The question here is at which shear strain between [010] and [100] the mean nearest-neighbour distance of Al6CuRu2 (C2/m) reaches 2.577 Å, within 0.002 Å. We answer it with PBEsol calculations in Quantum ESPRESSO. The available settings are limited to 0, +1.5, +3 and +4.5 %.

We start at +3 % and get 2.550 Å. That is too low, and a single run doesn't tell us which way to go, so a second run is made at +4.5 %. It gives 2.534 Å. The last two runs, joined by a straight line, put the target at roughly +0.5 %. At 0 %, the closest setting to that, the result is 2.576 Å. The result falls within the tolerance, so the search is finished after three runs.